This search looks for the pressure at which SiPbP2 (R3m) reaches a lattice parameter c of 24.830 Å, within 0.070 Å. I ran the calculations with rVV10 in the unnamed code. My runs are restricted to a fixed set of settings, namely 0, 2, 4 and 8 GPa.

I began with a run at 0 GPa, which gave 25.586 Å. At this point the result is too high. I know that pressure usually shortens the lattice parameters, so the next setting to try is 2 GPa. It gave 24.835 Å. At 2 GPa I obtained 24.835 Å, which meets the target. In total I needed two runs.